At which strain along [0001] under uniaxial stress does the uniaxial stress of GaIn7Sb7As (R3m) reach 0.685 GPa, within 0.200 GPa? PET-OMat-S calculations in UPET are used to find out. Runs are restricted to -2.4, -1.2, +1.2 and +2.4 %, with no intermediate settings possible.

The search begins at −2.4 %, with a result of −1.574 GPa. The search moves to −1.2 %, because the value is too low and more stretching needs more tensile stress. The result there is −0.825 GPa. By a linear estimate, the target lies at about +1.2 %. The next run uses +1.2 %, the nearest available, and gives 0.754 GPa. The tolerance is met, and the search concludes.